**Screening crystals of space group P-3m1 for a target longitudinal speed of sound**

Using SevenNet with SevenNet-l3i5, we screen 11 crystals of space group P-3m1 one by one for a longitudinal speed of sound of 5.15 km/s within 0.10 km/s. The mean nearest-neighbour distance of each candidate is known from earlier calculations, as listed below.

```
candidate   mean nearest-neighbour distance (Å)
Ba2SrHf3O9                                 2.26
Ba3Ti2NbO9                                 2.20
BaSr2O3                                    2.65
Al3CoNiRu                                  2.49
HfTiVN3                                    2.13
HfMo2N3                                    2.21
Hf2TaC3                                    2.28
MnNiP2                                     2.32
Hf2NbO6                                    2.19
Zn2SnTeSe2                                 2.78
In3Te2S                                    2.99
```

Earlier results for crystals of space group P-3m1 show that a larger mean nearest-neighbour distance mostly goes with a lower longitudinal speed of sound, which guides the choice. For Hf2TaC3, the first candidate, the longitudinal speed of sound is 6.11 km/s. Too high. A larger mean nearest-neighbour distance is needed, so Al3CoNiRu (mean nearest-neighbour distance 2.49 Å) is calculated, giving 6.28 km/s. Al3CoNiRu departs from the expected trend, moving away from the target. Factors beyond the mean nearest-neighbour distance matter, and the search continues. Since the value lies above the target, we turn to Zn2SnTeSe2, whose mean nearest-neighbour distance is larger at 2.78 Å. It gives 3.54 km/s. Linear estimation suggests a mean nearest-neighbour distance of about 2.61 Å. Among those left, BaSr2O3 (2.65 Å) is closest, with a result of 5.17 km/s. This crystal is the one sought, and the search ends.